At which pressure does the density of Ba (bcc) reach 2.58 g/cm³, within 0.20 g/cm³? Calculations with PBEsol in the unnamed code answer this. We are restricted to the settings -2, -1, 0, 0.3, 0.7, 1.5, 3, 5, 7.5 and 10 GPa, since these are the only ones for which calculations can be run.

We begin at -1 GPa and obtain 3.45 g/cm³.

The value so far is too high. Since pressure raises the density, the next setting lies on the side that corrects this, and it is -2 GPa. It gives 2.70 g/cm³.

That is within the tolerance, and the search stops here.